I want to find which of 10 crystals of three elements has an elastic constant C33 of 492 GPa, within 10 GPa. I calculate the elastic constant C33 one candidate at a time with PET-OMat-S in UPET.

The volume per atom of each candidate is known from earlier calculations:

```
candidate           volume per atom (Å³)
CoNi2Pd (R3m)                      12.11
Co6Ni5Cu (P3m1)                    10.86
Co3Au3O8 (R32)                     12.53
NbMoN2 (P6_3/mmc)                  10.57
Ni4Si3Ge (R3)                      11.87
CoCu5Ag2 (P3m1)                    13.36
Fe5Ni3Pt2 (P4/mmm)                 12.23
CuAgPt (P3m1)                      15.04
CrIr3Si4 (R3)                      13.62
Si2GeC3 (P6_3mc)                   11.03
```

Among crystals of three elements, a larger volume per atom has mostly gone with a lower elastic constant C33 in earlier results, so I let that guide which candidate to try.

I start with CoCu5Ag2, which gives 205 GPa. Too low, so I move to a smaller volume per atom and pick Si2GeC3 (11.03 Å³). The result is 488 GPa. This crystal meets the target within the tolerance, and I stopped after two runs.